**Selection of a crystal with a given effective electron mass from a set of crystals of space group R3m**

Calculations with r2SCAN in the unnamed plane-wave code are used to find, among 11 crystals of space group R3m, a crystal whose effective electron mass equals 0.353 mₑ to within 0.009 mₑ. Only one candidate is calculated at a time. The following table lists the minimum direct gap of the candidates as determined in earlier calculations.

```
candidate	minimum direct gap (eV)
Al2Ga2Sb3As	0.693
ZnAlPSe	2.640
Al4HgAs4Se	1.516
MgPb3Te2Se2	1.038
Zn3CdO4	0.535
Al3Ga4Sb7	0.737
ScZnAsSe	2.136
Al3In2As3P2	1.367
Zn2Cd2HgS5	1.054
CsKNb2O6	3.265
Mg2ZnCd2Te5	1.566
```

The choice of the next candidate was guided by earlier results for crystals of space group R3m, according to which the effective electron mass mostly rises with the minimum direct gap.

The first candidate is MgPb3Te2Se2, for which an effective electron mass of 0.236 mₑ is obtained. As the value falls short of the target, a candidate with a larger minimum direct gap is chosen, namely Al3In2As3P2 (1.367 eV), which yields 0.358 mₑ. This is within the tolerance of the target, 0.353 mₑ, and this crystal is therefore identified as the one sought. The search ended after two runs.